## Setting the band gap of Mg2ZnO3 (P-3m1) by adjustment of strain along [0001] under uniaxial stress

For Mg2ZnO3 (P-3m1), the strain along [0001] under uniaxial stress is varied until the calculated band gap equals 2.87 eV within 0.01 eV. All runs use PBE in Quantum ESPRESSO. Calculations are available only at the following settings: -1, 0, +1 and +2 %.

An initial run is made at 0 % and gives 2.94 eV. Since the result exceeds the target and the direction is not yet known, a further run is made at +2 %, giving 2.79 eV.

From a straight line through the previous two points, the target should be reached at roughly +0.9 %. The next run, at +1 %, gives 2.87 eV. The result is close enough to the target, and the search stops after three runs.

The runs described above are listed below in the order in which they were made.

```
strain (%)	band gap (eV)
0	2.94
2	2.79
1	2.87
```